### Tuning the mean nearest-neighbour distance of InAlN2 (R3m) by thickness of a film with (11-20) faces

We search for the thickness of a film with (11-20) faces that brings the mean nearest-neighbour distance of InAlN2 (R3m) to 1.923 Å ± 0.001 Å, using MACE-MPA-0 in MACE 0.3.16. Only 5, 6.7, 8.3 and 10 Å can be used as settings for the runs.

We start at 10 Å and obtain 1.926 Å.

Since the first run, at the extreme setting, came out too high, the search can only move in one direction. 8.3 Å comes next and gives 1.923 Å.

The tolerance is met, and the search concludes.